Minimum direct gap of AlBN2 (Pmc2_1) as a function of strain along [100] under uniaxial stress

Calculations with G0W0@PBE in VASP 6.6.1 were used to determine the strain along [100] under uniaxial stress at which the minimum direct gap of AlBN2 (Pmc2_1) reaches 6.14 eV, within 0.01 eV. The structures used here were obtained beforehand by relaxation with PBEsol. No settings other than 0, +1, +2 and +3 % were considered in the calculations.

The value obtained in the first run, at 0 %, is 6.22 eV.
A value that was too high was obtained in the first run, which used one of the two extreme settings. The remaining candidates all lay on one side, and +2 % was taken next. The result was 6.07 eV.
A straight line through the last two runs reaches the target at about +1.1 %. The nearest available setting is +1 %, which gives 6.14 eV.
This value lies within the tolerance, so the search was concluded after three runs.